Calculations with PBE in the unnamed code were used to determine at which biaxial strain in the (100) plane the in-plane stress of Al8Cu4AgIr3 (Cm) came to −2.38 GPa, within 0.20 GPa. Runs could be performed only at -1, -0.5, +0.5 and +1 %.

At −0.5 %, the first run gave −1.20 GPa. Because more stretching needs more tensile stress, and the value obtained so far was too high, the appropriate next setting was −1 %. It gave −2.35 GPa. The search was therefore finished, having reached −2.38 GPa within the tolerance.